To find the strain along [010] under uniaxial stress at which ZrTi2PtSi4 (Pm) attains a volume per atom of 15.74 Å³, within 0.01 Å³, we performed a series of PET-OMat-S calculations with UPET. Since runs are possible only at -1.5, 0, +1.5 and +3 %, the answer is restricted to these values.

We began at 0 %, where the calculation yields 15.65 Å³. It is known that stretching a crystal usually gives it more volume. As the current result was too low, this pointed to +3 % as the next setting, and the run there gave 15.73 Å³. The result is thus within the tolerance, and the search concluded after two runs in total.